## Finding a crystal with a target minimum direct gap among crystals of four elements

The task: find, among 10 crystals of four elements, a crystal whose minimum direct gap comes within 0.1 eV of 0.9 eV. GPAW computes one candidate after the other with GLLB-SC. The atomic positions and cell shapes are relaxed beforehand with rev-vdW-DF2.

For each candidate, the table lists the mean atomic mass, which is known beforehand.

```
candidate    structure  mean atomic mass (u)
GeSnSeS         P2_1/m                    76
CaSnI2F2          P4mm                    75
PbBi2Sb2Te7       P3m1                   147
Mo2TeSeS2         P3m1                    77
YGe2SbTe5         P3m1                   110
Ge2BiSb3S8          Cm                    70
SnBi2Sb2Te7       P3m1                   139
GeSnBi4Se8        C2/m                   119
GeBi2Sb2Te7       P3m1                   136
PbHClO            Pnma                    65
```

The search draws on a trend in earlier results for crystals of four elements. Those with a higher mean atomic mass mostly show a smaller minimum direct gap.

The first candidate is GeSnSeS, and its minimum direct gap comes out at 1.6 eV. Since the value lies above the target, we choose YGe2SbTe5 for its higher mean atomic mass, 110 u. Its result is 0.9 eV. This crystal fits the target, and the search finishes after two runs.